Screening point defects in crystals that contain molybdenum by change in volume per atom

Which of these 9 point defects in crystals that contain molybdenum has a change in volume per atom of 2.3 %, within 0.1 %? I calculate the change in volume per atom one candidate at a time, with PBE+D3(BJ) in VASP. Known distances to the site's neighbours of the candidates, from earlier calculations:

| candidate | crystal structure | defect | mean distance to neighbours (Å) |
|---|---|---|---|
| TaMoSe2S2 | P-6m2 | Re-doped, cell of 24 atoms | 2.414 |
| TiMoTeS3 | P3m1 | 16.7% Sb | 2.860 |
| Mo4Se3S5 | P3m1 | W-doped, cell of 36 atoms | 2.463 |
| ReMoTeS3 | P3m1 | 8.33% Cl | 2.537 |
| TaMoTe2S2 | P-6m2 | Br-doped, cell of 24 atoms | 2.626 |
| WMoTeSe3 | P3m1 | Bi-doped, cell of 36 atoms | 2.879 |
| Mo4SeS7 | Pm | 14.3% As | 2.536 |
| ZrNbMo2S8 | P3m1 | Fe-doped, cell of 36 atoms | 2.332 |
| WMoSe2S2 | P3m1 | Cl-doped, +1.5% biaxial strain in the (0001) plane, cell of 24 atoms | 2.512 |

My choice follows earlier results for point defects in crystals that contain molybdenum, in which the change in volume per atom is mostly larger where the distance to the site's neighbours is larger. I start with Mo4SeS7 with 14.3% As. Its change in volume per atom comes out at 0.1 %. Too low a result was obtained, and the next candidate, TiMoTeS3 with 16.7% Sb, was picked for its larger distance to the site's neighbours of 2.860 Å. Its result is 3.2 %. The result is above the target, so the next pick has a smaller distance to the site's neighbours. That is Br-doped TaMoTe2S2, with 2.626 Å, and it gives 1.3 %. I found no match. From the results so far and the rule behind the search, the crystal I want should have a distance to the site's neighbours between 2.626 Å and 2.860 Å, but none of the untried candidates falls in that range. The closest was TiMoTeS3 with 16.7% Sb, at 3.2 %.